We have 15 crystals of two elements and want one with a band gap of 1.456 eV, within 0.200 eV. The band gap is calculated for one candidate at a time, with HSE06 using Quantum ESPRESSO 7.5. Before these calculations, the structures had been relaxed with another method, rev-vdW-DF2.

The table below gives the known mean atomic mass of each candidate.

```
candidate	structure	mean atomic mass (u)
SiC	P6_3/mmc	20.05
BN	zinc blende	12.41
BN	wurtzite	12.41
HfS2	P6_3/mmc	80.87
BN	P6_3/mmc	12.41
AlN	P6_3/mmc	20.49
MoS2	P6_3/mmc	53.36
SiC	P-6m2	20.05
CrCl3	R-3	39.59
IF3	Cmc2_1	45.97
AlP	P6_3/mmc	28.98
AlN	P-6m2	20.49
MnCl2	fluorite	41.95
BN	Fmm2	12.41
BN	NiAs type	12.41
```

In earlier results for crystals of two elements, the mean atomic mass and the band gap have mostly moved in opposite directions, so that a higher mean atomic mass usually means a smaller band gap. We follow this pattern when choosing the next candidate. For the first candidate, AlN (P6_3/mmc), the band gap is 2.882 eV. Too high. CrCl3, with a higher mean atomic mass of 39.59 u, comes next. It yields 3.606 eV. Here the result for CrCl3 went the wrong way, against what the rule of thumb suggests. The mean atomic mass is therefore not all that counts. We continue with the search. With the result above the target, the next choice is MoS2, which has a higher mean atomic mass of 53.36 u. Its result is 1.417 eV. With 1.417 eV, MoS2 reaches the target of 1.456 eV, after three runs in all.